The aim is to find, among 13 crystals that contain phosphorus, one with a minimum direct gap of 1.417 eV to within 0.080 eV. Each candidate is calculated in turn with PBE in SIESTA.

Known values of the volume per atom, from earlier calculations, are as follows:

| candidate | volume per atom (Å³) |
|---|---|
| GaInAsP (Cm) | 25.5 |
| CsNaCd8P6 (Pmmm) | 25.8 |
| Na2AuP (Cmcm) | 22.1 |
| Mg6As3P (R-3m) | 24.0 |
| RbCaInP2 (P-4m2) | 34.9 |
| Al3As2P (P3m1) | 23.0 |
| Al2GaIn4P7 (R3m) | 24.4 |
| Ba3CdP2O (P4/mmm) | 32.3 |
| YPO4 (I4_1/amd) | 12.3 |
| Al3Ga2In2P7 (I-4m2) | 22.7 |
| PtP2 (Pa-3) | 16.0 |
| Al3As2P (I-4m2) | 22.9 |
| RbSrInP2 (P-4m2) | 37.6 |

Earlier results for crystals that contain phosphorus show that those with a larger volume per atom mostly have a smaller minimum direct gap. This guides the choice of candidates.

Starting with Mg6As3P, we obtain 0.524 eV. The result falls short of the target. We move to a smaller volume per atom and take Na2AuP (22.1 Å³), which yields 0.388 eV. Against the rule of thumb, Na2AuP took the value further from the target. The volume per atom alone does not decide the outcome, and we go on. Since the value is below the target, we turn to PtP2, with a smaller volume per atom of 16.0 Å³. It returns 1.460 eV. The result is close enough to 1.417 eV, and this crystal completes the search.